**A target electron affinity among films with (010) faces**

This search asks which of 12 films with (010) faces has an electron affinity of 2.6 eV, within 0.1 eV. We calculate the electron affinity with PBEsol in Quantum ESPRESSO 7.5, one candidate at a time.

Each candidate already has a band gap from earlier calculations. The table collects these values.

| candidate | crystal structure | film | band gap (eV) |
|---|---|---|---|
| KCSN(010) | Pbcm | 9.9 Å | 4.153 |
| Na2LiN3O6(010) | Imm2 | 15.4 Å | 2.140 |
| Al3InN4(010) | Cm | 8.0 Å | 1.635 |
| IrSbTe(010) | Pca2_1 | 12.8 Å | 0.358 |
| TeO2(010) | P2_12_12_1 | 4.9 Å | 2.984 |
| Al3AsP2(010) | Imm2 | 17.6 Å | 0.865 |
| MgGeN2(010) | Pna2_1 | 13.3 Å | 2.233 |
| Mg2ZnHgSe4(010) | Cm | 4.2 Å | 2.324 |
| Bi4PClO4(010) | C2/m | 3.8 Å | 0.968 |
| Al2GaIn3As3P3(010) | Cm | 12.3 Å | 1.068 |
| Sr2ZnWO6(010) | P2_1/c | 11.2 Å | 2.284 |
| ScInN2(010) | Pna2_1 | 3.5 Å | 1.773 |

Earlier results for films with (010) faces show that those with a larger band gap mostly have a smaller electron affinity. This guides the choice among the candidates.

1. We start with Bi4PClO4(010), whose electron affinity comes out as 3.4 eV.
2. Since the value is too high, we move to a larger band gap and calculate Na2LiN3O6(010) (2.140 eV), which yields 2.9 eV.
3. A straight line through the last two results puts the target at a band gap of about 2.843 eV. Among the remaining candidates, TeO2(010) comes nearest (2.984 eV), and it gives 2.7 eV.

The result falls within the tolerance of the target, so this crystal is the one sought, found after three runs.